In this example we want to find the biaxial strain in its plane at which the film height of CdH2O2 (single layer) comes to 4.18 Å, within 0.01 Å. We answer this with calculations using PBEsol in GPAW 26.7.0. Only -2, -1, 0, +1 and +2 % are available as settings for the runs, and any answer must be chosen from among them.

We begin with a first run at +1 %, which gives 4.08 Å. This is too low, but from a single run we cannot yet tell which way to go, so we make a second run at -1 %. It gives 4.14 Å. The last two runs define a straight line that crosses the target at around -2.3 %. At -2 %, the closest setting to that, the result is 4.18 Å. This is close enough to 4.18 Å to count as a match, so no further runs are needed. In total we made three runs.